In this search, the setting that changes is the biaxial strain in the (0001) plane, and the goal is a c-axis lattice thermal conductivity at 300 K of 36 W/(m K) for ZnS (wurtzite), within 1 W/(m K). All runs use PET-OMAD-S in UPET 0.3.1. It helps to keep in mind that the calculations cover just -0.75, 0, +0.75 and +1.5 %, and nothing beyond these settings.

The first run, at 0 %, gives 40 W/(m K). The value is above the target, but from one run we cannot yet tell which way the setting should change. A second run at +0.75 % gives 38 W/(m K).

A linear estimate from the last two runs puts the target near +1.50 %. The nearest setting we can use is +1.5 %, and it yields 35 W/(m K). That result lies within the tolerance, and the search ends here, after three runs.

The table below lists every run described above, in the order in which it was carried out.

```
strain (%),c-axis lattice thermal conductivity at 300 K (W/(m K))
0,40
0.75,38
1.5,35
```